ZnHgSe2 (P3m1): the pressure required for a given mean nearest-neighbour distance

It was to be found at which pressure the mean nearest-neighbour distance of ZnHgSe2 (P3m1) comes to 2.491 Å, within 0.003 Å. For this, calculations were run with PBEsol in VASP 6.6.1. Runs can only be carried out at the following settings: 0, 1.5, 3 and 4.5 GPa.

A first run was made at 3 GPa and gave 2.470 Å.

So far the value is too low. The next setting, 1.5 GPa, was picked on the side indicated by the fact that pressure usually brings the atoms closer together, and it gave 2.490 Å.

The target of 2.491 Å is met within the tolerance, so no further runs were needed.